We look for the shear strain between [1-100] and [11-20] at which ZnS (P6_3mc) has a minimum direct gap of 3.36 eV, within 0.01 eV, and run HSE06 calculations in the unnamed code to find it. All structures use geometries that r2SCAN relaxed beforehand. Runs exist only at the following settings: 0, +2.25, +4.5 and +6.75 %.

We start at 0 % and obtain 3.42 eV.
A value that is too high at the outermost setting leaves only one direction open. The search therefore tries +2.25 % next and obtains 3.37 eV.
The result is close enough to the target, and no further run is needed.